# Effect of strain along [001] under uniaxial stress on the mean nearest-neighbour distance of ZrSi2Ge4SnO16 (Cm)

The strain along [001] under uniaxial stress at which ZrSi2Ge4SnO16 (Cm) attains a mean nearest-neighbour distance of 1.8736 Å, within 0.0005 Å, is sought through calculations with SevenNet-0 in SevenNet. The computed data cover only the settings -2.4, -1.6, -0.8 and 0 %.

The first run, at -0.8 %, gives 1.8770 Å. The value so far is too high. Since stretching a crystal usually moves its atoms apart, the next run uses -2.4 %, which gives 1.8702 Å. A straight line through the last two runs reaches the target at about -1.60 %, and the nearest available setting, -1.6 %, gives 1.8735 Å. This meets the target within the tolerance and concludes the search.